# LuNbO4 (P-4m2): finding the pressure that gives the wanted maximum zone-centre phonon frequency without LO shift

Here we look for a pressure that brings the maximum zone-centre phonon frequency without LO shift of LuNbO4 (P-4m2) to 682.5 cm⁻¹. The tolerance is 1.0 cm⁻¹. The runs use LDA in VASP. Pick from 0, 1.5, 3, 4.5 and 6 GPa. Those are the only settings we can run.

We start at 0 GPa. The result is 675.8 cm⁻¹.

The first run sat at one end of the settings, and the value was too low. There is nowhere to go but the other way. So the next run uses 3 GPa, which gives 688.4 cm⁻¹.

A straight line through the last two points meets the target at roughly 1.6 GPa. So we try 1.5 GPa next. The result is 682.2 cm⁻¹.

That is within the tolerance, so the search stops here.